The question was at which biaxial strain in the (10-10) plane the maximum zone-centre phonon frequency without LO shift of Al2SbAs (P3m1) would reach 375.94 cm⁻¹, within 1.00 cm⁻¹, and we answered it with PBEsol calculations in VASP. Only the settings -3.6, -2.4, -1.2 and 0 % are admissible for the calculations.

The first run, at 0 %, gave 354.18 cm⁻¹. That first run, at the outermost setting, gave a value that was too low. Nothing lay past it, so we went the other way to -1.2 %, and the result was 362.52 cm⁻¹. The linear estimate from the last two runs put the target at about -3.1 %, so we went to -3.6 %, the nearest available setting. That gave 375.40 cm⁻¹. That landed within the tolerance, which ended the search.